Calculations with PBE in VASP are used to find a strain along [010] under uniaxial stress for Ga2O3 (C2/m). At that setting, the minimum direct gap should equal 1.94 eV within 0.01 eV. The choice of setting is limited. A run can be made at -1, 0, +1 and +2 % only.

The first setting is 0 %. It gives 1.99 eV. The value is too high, but one run gives no direction. A further run at +2 % is needed. It yields 1.90 eV.

Drawing a straight line through the last two points, we expect the target near +1.1 %. The run at +1 %, the nearest setting, gives 1.94 eV. That value falls within the tolerance, and the search stops here.

All runs are collected in the following table. They appear in the order of calculation.

| strain (%) | minimum direct gap (eV) |
|---|---|
| 0 | 1.99 |
| 2 | 1.90 |
| 1 | 1.94 |